We look for the strain along [0001] under uniaxial stress at which GaAl3N4 (P3m1) has a band gap of 4.527 eV, within 0.020 eV. All runs use HSE06@PBE in GPAW. All calculations use structures relaxed with PBEsol. At present, runs can be done only at -1.6, -0.8, 0, +0.8 and +1.6 %.

At 0 %, the first run gives 4.711 eV. Too high. One point gives no direction, so the second run is at +1.6 %, giving 4.534 eV. This is close enough to the target, and the search ends after two runs.